Using PBE in CP2K, I calculate the density of states near the Fermi level of 11 crystals that contain germanium one at a time until one reaches 0.21 states/eV per atom within 0.01 states/eV per atom. I took the structures from an earlier relaxation with rev-vdW-DF2. Below, each candidate is listed with its mean atomic mass, which I already have.

```json
[
  {"candidate": "CdPtGe2O4", "structure": "Cm", "mean atomic mass (u)": 64.59},
  {"candidate": "GeSn2C2", "structure": "Imm2", "mean atomic mass (u)": 66.81},
  {"candidate": "GeSn2C3", "structure": "P3m1", "mean atomic mass (u)": 57.68},
  {"candidate": "WGeTe2S2", "structure": "P3m1", "mean atomic mass (u)": 95.96},
  {"candidate": "Cr2GePbO6", "structure": "P4mm", "mean atomic mass (u)": 47.98},
  {"candidate": "Ge2SnPbTe5", "structure": "P3m1", "mean atomic mass (u)": 123.24},
  {"candidate": "ZnSiGe2O5", "structure": "P3m1", "mean atomic mass (u)": 35.41},
  {"candidate": "GeSe", "structure": "zinc blende", "mean atomic mass (u)": 75.80},
  {"candidate": "GeSb2Te4", "structure": "R-3m", "mean atomic mass (u)": 118.08},
  {"candidate": "SnGeSiC", "structure": "R3m", "mean atomic mass (u)": 57.86},
  {"candidate": "GePb2C3", "structure": "P3m1", "mean atomic mass (u)": 87.18}
]
```

The choice follows what earlier results show for crystals that contain germanium, namely that the density of states near the Fermi level tends to rise with the mean atomic mass.

My first run is for CdPtGe2O4, and the result is 0.24 states/eV per atom. Above the target. A crystal with a lower mean atomic mass comes next, GeSn2C3 with 57.68 u, giving 0.20 states/eV per atom. With this crystal the search is complete after two runs.